### Matching a target formation energy within crystals of space group C222

Problem: from 10 crystals of space group C222, find a crystal with a formation energy of -0.787 eV/atom (tolerance 0.100 eV/atom). The formation energy is computed with PBEsol in VASP for one candidate at a time.

The mean nearest-neighbour distance of each candidate is known from earlier calculations and is listed below.

```json
[
  {"candidate": "Ta2MoSi6", "mean nearest-neighbour distance (Å)": 2.55},
  {"candidate": "Zr2TiNbO8", "mean nearest-neighbour distance (Å)": 2.01},
  {"candidate": "Si11Sn", "mean nearest-neighbour distance (Å)": 2.49},
  {"candidate": "ZrTiSi3Ge", "mean nearest-neighbour distance (Å)": 2.61},
  {"candidate": "Hf2CoRu3Si4", "mean nearest-neighbour distance (Å)": 2.42},
  {"candidate": "ZrHf3O8", "mean nearest-neighbour distance (Å)": 2.05},
  {"candidate": "NiAgSn8", "mean nearest-neighbour distance (Å)": 2.71},
  {"candidate": "SiGeSn2", "mean nearest-neighbour distance (Å)": 2.78},
  {"candidate": "Hf2NbMoO8", "mean nearest-neighbour distance (Å)": 2.01},
  {"candidate": "W2MoSi6", "mean nearest-neighbour distance (Å)": 2.56}
]
```

The choice is guided by a trend seen in earlier results for crystals of space group C222: where the mean nearest-neighbour distance is larger, the formation energy is mostly higher.

We start with Hf2NbMoO8, which gives -2.889 eV/atom. Since the value falls short of the target, we turn to a crystal with a larger mean nearest-neighbour distance, Hf2CoRu3Si4 (2.42 Å). Its result is -0.761 eV/atom. This matches the target of -0.787 eV/atom within the tolerance. The crystal sought has been found.